Looking for the strain along [001] under uniaxial stress that gives ZnSn3O4 (I4mm) the wanted volume per atom

Task: tune the strain along [001] under uniaxial stress until ZnSn3O4 (I4mm) has a volume per atom of 17.100 Å³, within 0.030 Å³. All runs are PBE+U+D3(BJ)-ATM in the unnamed code. The available settings are limited to -2, -1, 0, +1 and +2 %, and the answer must be sought among these.

First run at 0 %: 17.240 Å³.
With the value too high and knowing that stretching a crystal usually gives it more volume, we step over to -1 %. That run gives 17.085 Å³.
That is within the tolerance, so the search stops here after two runs.